### Matching a required elastic constant C44 within crystals of space group R3m

I want to find which of the 12 crystals of space group R3m reaches an elastic constant C44 of 31.9 GPa, within 2.0 GPa. To answer this I calculate one candidate at a time with PET-MAD-S 1.6 in UPET. I collected the volume per atom of the candidates from earlier calculations in the following table.

| candidate | volume per atom (Å³) |
|---|---|
| GaIn6As7 | 27.6 |
| ZnHg3Te3Se | 32.2 |
| Al3GaInAs5 | 24.0 |
| Al7AsP6 | 20.8 |
| B4As2PN | 11.3 |
| ZnSnN2 | 13.6 |
| In2TeC | 24.8 |
| Si5Ge6Sn3 | 24.3 |
| AlInBiP | 28.5 |
| Al3Cu3Ag | 14.2 |
| CoPtSeO | 13.6 |
| Hg2NF | 19.3 |

Earlier results for crystals of space group R3m show that those with a larger volume per atom mostly have a lower elastic constant C44. This relation guides the choice among the candidates.

I began with Al7AsP6. Its elastic constant C44 comes out as 40.9 GPa. The value lies above the target, which points to a larger volume per atom. The next candidate is Si5Ge6Sn3, with 24.3 Å³, and it yields 31.6 GPa. That is within tolerance of the target, so this is the crystal the search was for.